# Finding the biaxial strain in the (111) plane that gives BaCaTi2O6 (Fm-3m) a chosen density

The aim here is to find the biaxial strain in the (111) plane at which the density of BaCaTi2O6 (Fm-3m) comes to 5.207 g/cm³, within 0.010 g/cm³. Each step is a PBEsol calculation run in Quantum ESPRESSO. Since calculations could be done at -1.5, -0.75, 0, +0.75 and +1.5 % only, the question must be answered among these values.

We begin at +1.5 % and obtain 5.000 g/cm³.

With the value too low, the relevant fact is that stretching a crystal usually lowers its density. Accordingly the next run uses 0 %, giving 5.104 g/cm³.

Drawing a straight line through the last two results, we expect the target near -1.49 %. We therefore run at -1.5 %, the closest available setting, and obtain 5.208 g/cm³.

We have thus reached 5.207 g/cm³ within the tolerance, and the search finishes here.